Target: a lattice parameter a of 5.612 Å for CuBr (zinc blende), within 0.003 Å, set by pressure. Runs use PBEsol in GPAW. Settings other than 0, 0.5, 1, 1.5 and 2 GPa are not available.

A first run at 1.5 GPa yields 5.563 Å. So far the value is too low, and pressure usually shortens the lattice parameters. This points to 0.5 GPa, which gives 5.595 Å. A linear estimate from the last two runs puts the target near -0.03 GPa. The closest setting available is 0 GPa, which gives 5.611 Å. At 0 GPa, 5.611 Å meets the target of 5.612 Å, after three runs.

Below, the same runs appear in the order in which they were carried out.

| pressure (GPa) | a (Å) |
|---|---|
| 1.5 | 5.563 |
| 0.5 | 5.595 |
| 0 | 5.611 |